Calculations with PBEsol in GPAW 26.7.0 are used to determine the biaxial strain in the (010) plane at which the density of Ta2NbGe6 (C222) equals 9.90 g/cm³, within 0.02 g/cm³. It is assumed that runs are possible at 0, +1, +2 and +3 % and at no other settings.

A first run is made at 0 %, and a value of 10.38 g/cm³ is obtained. It is known that stretching a crystal usually lowers its density. With the current value too high, the setting is therefore moved to +2 %, and 10.07 g/cm³ is obtained. Drawing a straight line through the two most recent results places the target at about +3.1 %. The calculation is carried out at +3 %, the setting closest to this, giving 9.91 g/cm³. The target of 9.90 g/cm³ is thus met within the tolerance, and the search is complete after three runs.

All runs described above are listed below in the order in which they were carried out.

```
strain (%)  density (g/cm³)
0                     10.38
2                     10.07
3                      9.91
```